At which thickness of a hydrogen-capped film with (110) faces does the band gap of SnC (zinc blende) reach 1.866 eV, within 0.040 eV? Calculations with r2SCAN in VASP 6.6.1 can answer this. Runs were possible at a fixed set of settings only. These were 5.4, 7.2, 9 and 10.8 Å.

The first run is at 9 Å. It gives 2.054 eV. That is too high. One run does not show which way to go, so we try 5.4 Å. It gives 2.579 eV. Wrong direction. We switch to 10.8 Å and get 1.872 eV. The target is reached, and the search ends after three runs.